### Search among crystals that contain barium for a target formation energy

Among 13 crystals that contain barium, a formation energy of -1.85 eV/atom, within 0.10 eV/atom, is sought. Each candidate is calculated in turn with PBE in VASP 6.6.1. The volume per atom of each candidate, known from earlier calculations, is listed below.

```
candidate            volume per atom (Å³)
Ba2MoPbO6 (P4/mmm)                  15.79
BaAg2Se2 (P-3m1)                    27.33
Ba2TiSnO6 (Fm-3m)                   13.88
Ba2RuSnO6 (Fm-3m)                   14.08
Ba2Co4Ge5 (Cmcm)                    18.39
BaSrYTaO6 (F-43m)                   15.18
Ba2Li2AsP (Pmm2)                    26.61
Ba2SrPbO (P4/mmm)                   32.33
BaCdSO (R3m)                        22.59
BaBiO3 (C2/m)                       17.07
Ba2SrZr3O9 (P4/mmm)                 14.98
BaCd2AsP (P4mm)                     30.69
Ba2FeAs2 (Ibam)                     30.05
```

The choice is guided by earlier results for crystals that contain barium: a larger volume per atom usually comes with a higher formation energy.

Ba2Li2AsP is calculated first and gives -0.92 eV/atom.

The value lies above the target, so Ba2Co4Ge5 is chosen for its smaller volume per atom, 18.39 Å³. It yields -0.39 eV/atom.

Ba2Co4Ge5 gives a result further from the target, contrary to the rule of thumb. So more than volume per atom matters. Because the last result is too high, the search moves to a crystal with a smaller volume per atom, namely Ba2TiSnO6 (13.88 Å³). The result is -2.64 eV/atom.

The last two results, joined by a straight line, suggest a volume per atom of about 15.46 Å³. The nearest candidate still available is BaSrYTaO6 at 15.18 Å³. It gives -3.16 eV/atom.

Contrary to the rule of thumb, the result for BaSrYTaO6 moved away from the target, which shows that volume per atom is not all that counts. Since that falls short, I pick BaBiO3, with the larger volume per atom of 17.07 Å³. Its result is -1.84 eV/atom.

This meets the target within the tolerance, so the search ends here with this crystal.